### Finding the biaxial strain in the (010) plane at which Fe2Ni3Pd2Ru (Pmm2) reaches a target mean nearest-neighbour distance

Calculations with PET-OMat-S in UPET are used to find the biaxial strain in the (010) plane at which the mean nearest-neighbour distance of Fe2Ni3Pd2Ru (Pmm2) equals 2.5455 Å to within 0.0030 Å. Within this work, runs are possible at -1.5, -0.75, 0, +0.75 and +1.5 % and at no other settings.

A first run is made at −0.75 % and gives 2.5077 Å. It is known that stretching a crystal usually moves its atoms apart. With the present value too low, the next run therefore uses +0.75 %, which yields 2.5467 Å. Since this result is close enough to the target of 2.5455 Å, the search ends. By interpolation between the runs, the exact value of 2.5455 Å corresponds to about +0.704 %.